Searching among crystals that contain tungsten for a crystal with a chosen longitudinal speed of sound

Among 14 crystals that contain tungsten, one with a longitudinal speed of sound of 5.29 km/s within 0.08 km/s is sought. The calculations use PBEsol in VASP, one candidate at a time.

From earlier calculations, volume per atom is already known for each candidate:

| candidate | structure | volume per atom (Å³) |
|---|---|---|
| Sr2WO4 | I4/mmm | 13.95 |
| WC | wurtzite | 12.39 |
| Ca2ZnWO6 | Fm-3m | 12.02 |
| ZnWS4 | P2/c | 20.39 |
| NbW2Si6 | C222 | 13.64 |
| TiWN | R3m | 11.92 |
| WMo3N4 | P-6m2 | 9.89 |
| NbWSi | P-62m | 15.18 |
| VW | Fd-3m | 14.36 |
| TiWC2 | Pmm2 | 10.43 |
| Ba2CaWO6 | Fm-3m | 14.75 |
| RuWSi2 | Heusler | 13.15 |
| Nb2W3 | I4/mmm | 16.31 |
| WSiGe | P4/nmm | 14.16 |

For crystals that contain tungsten, earlier results indicate that longitudinal speed of sound mostly falls where volume per atom is larger. The search uses this to pick candidates.

1. The search begins with TiWN, which gives 5.85 km/s.
2. Too high. Next is NbW2Si6, whose volume per atom of 13.64 Å³ is larger, with a result of 7.16 km/s.
3. That is further from the target than before, so the volume per atom of NbW2Si6 did not predict it well. The search continues. Since the result is above the target, Nb2W3 is chosen next for its larger volume per atom of 16.31 Å³. Its result is 5.24 km/s.

Being within the tolerance, this crystal concludes the search.